**Which pressure brings the mean nearest-neighbour distance of Rh (hcp) to its target value**

The question for this part of the work was at what pressure the mean nearest-neighbour distance of Rh (hcp) comes to 2.683 Å, within 0.001 Å. We answered it with PET-OMat-S calculations in UPET 0.3.1. Only the settings 0, 1.5, 3, 4.5 and 6 GPa were available for runs, and no values between them have been computed.

At 1.5 GPa, the first calculation returned 2.696 Å. The value obtained so far was too high, and since pressure usually brings the atoms closer together, the search moved to 4.5 GPa, which gave 2.686 Å. Following a straight line through the previous two results, we expected to meet the target at about 5.4 GPa. The closest available setting, 6 GPa, gave 2.681 Å. The search ended without a setting that meets the tolerance. The target of 2.683 Å lies between the results for the neighbouring settings 4.5 GPa and 6 GPa, but neither comes close enough, and the nearer of the two is 6 GPa with 2.681 Å. A straight line between the two results reaches the target at about 5.4 GPa.

The runs discussed in this report are summarised below, arranged in the order in which they were performed.

```
pressure (GPa)  mean nearest-neighbour distance (Å)
1.5                                           2.696
4.5                                           2.686
6                                             2.681
```